Our aim is a crystal with a transverse speed of sound of 5.865 km/s, within 0.090 km/s, among 11 crystals that contain silicon. We calculate candidates one after the other with MACE-MPA-0 in MACE 0.3.16. The table shows the volume per atom of every candidate, taken from earlier calculations.

```
candidate              volume per atom (Å³)
Ta2Co3Si4 (P-3m1)                     14.42
ZrPd3Si2Ge2 (Pm)                      16.75
SiSnSe4 (Fmm2)                        33.87
ZnSiBiSb (I2_12_12_1)                 29.72
HfSiN2O (Cm)                          14.31
Zr2Si3O10 (Imm2)                      28.15
MnCoSiGe (P2_1)                       11.90
Si5SnC6 (P31m)                        11.42
GaFe2Si (P-6m2)                       14.01
Zr3Si3N8 (Imm2)                       12.07
Ca2SiO4 (P2_1/c)                      13.99
```

Among crystals that contain silicon, a larger volume per atom mostly goes with a lower transverse speed of sound, according to earlier results. The search uses this to pick candidates.

For MnCoSiGe, the first candidate, we get 3.610 km/s. The last value lies below the target, so the next candidate needs a smaller volume per atom. We choose Si5SnC6 (11.42 Å³), which gives 5.809 km/s. This is the crystal in question, and the search ends after two runs.